We want to know at which biaxial strain in the (001) plane the in-plane stress of CoNi2IrSi4 (Pm) reaches 7.247 GPa, within 0.800 GPa. We answer this with PBEsol calculations in VASP 6.6.1. Runs are available at -2.4, -1.2, +1.2 and +2.4 % and at no other settings.

A first calculation at +1.2 % returns 3.697 GPa. The value obtained so far is too low. Since more stretching needs more tensile stress, the next run uses +2.4 %, which gives 7.080 GPa. With this result inside the tolerance, we stop after two runs.